It was to be determined at which strain along [001] under uniaxial stress the minimum direct gap of Al2Ga2InN5 (Cm) comes to 1.56 eV within 0.01 eV. Calculations were performed with Quantum ESPRESSO at the PBEsol level. The accessible settings are restricted to 0, +0.8, +1.6 and +2.4 %, and no runs are possible at any other value.

At 0 %, a value of 1.59 eV was obtained in the first run.

A value above the target was obtained in the first run, which used a setting at one end of the range. The search is therefore continued on the one remaining side, with +1.6 %. The result is 1.52 eV.

A linear estimate from the two most recent runs gives about +0.69 %. Since +0.8 % is the nearest available setting, it was used. The result was 1.55 eV.

The target of 1.56 eV is thus met within the tolerance, and the search is ended after three runs.